Among 9 crystals of space group P3m1 that contain nitrogen, the workflow seeks one with a formation energy within 0.05 eV/atom of -1.08 eV/atom, calculating the formation energy with WC in SIESTA 5.4.2 for one candidate at a time.

From earlier calculations, the candidates have the following values of volume per atom:

| candidate | volume per atom (Å³) |
|---|---|
| ScCuNF | 14.5 |
| Al2GaP2N | 17.1 |
| AlGa2As2N | 18.7 |
| TiNbCN | 10.6 |
| HfTaNbN3 | 10.9 |
| BeCdNCl | 17.0 |
| Y2AlInN4 | 15.6 |
| AlGa2N3 | 11.2 |
| ZrWN | 13.8 |

Within crystals of space group P3m1 that contain nitrogen, candidates with a larger volume per atom have mostly shown a higher formation energy in earlier results, which directs the selection. First, Al2GaP2N is calculated. Its formation energy is -0.52 eV/atom. The result lies above the target, so the search moves to a smaller volume per atom. ZrWN, at 13.8 Å³, gives -0.90 eV/atom. To lower the result, AlGa2N3 is tried, with a smaller volume per atom of 11.2 Å³. It gives -1.07 eV/atom. This is the crystal being looked for. The search ends after three runs.